Calculations with r2SCAN, performed in the unnamed plane-wave code, are used to find the pressure that brings the lattice parameter a of Os (hcp) to 2.727 Å within 0.001 Å. Only the settings 0, 1.5, 3, 4.5 and 6 GPa could be sampled in the runs.

The initial run is performed at 3 GPa and gives 2.731 Å. It is known that pressure usually shortens the lattice parameters. With the value so far too high, 4.5 GPa was therefore calculated next, giving 2.727 Å. The result therefore agrees with the target of 2.727 Å within the tolerance, so no further runs were made. In total, two runs were required.